Finding a crystal with a given effective hole mass among crystals that contain carbon

The question is this. Which of 8 crystals that contain carbon has an effective hole mass of 0.421 mₑ, within 0.040 mₑ? The effective hole mass is calculated for one candidate at a time, with PBE in CP2K. The minimum direct gap of each candidate is known from earlier calculations. The values are listed below.

```
candidate	minimum direct gap (eV)
MgGeC2N4 (C2/m)	1.593
Si5SnC6 (P31m)	2.647
SnC3O8 (C2)	2.415
Ga2CS (R3m)	1.098
MgCdC2S6 (R-3)	1.386
Si3GeC2 (C222_1)	0.384
TaInC2 (P6_3mc)	1.119
Si4GeC5 (I-4)	2.310
```

Among crystals that contain carbon, a larger minimum direct gap mostly goes with a larger effective hole mass. We use this to guide the search.

The first candidate is SnC3O8. Its effective hole mass comes out as 3.095 mₑ.

The result lies above the target. We therefore turn to a crystal with a smaller minimum direct gap: Si3GeC2, at 0.384 eV. Its value is 0.387 mₑ.

The calculation for Si3GeC2 gives 0.387 mₑ, which meets the target of 0.421 mₑ. This required two runs.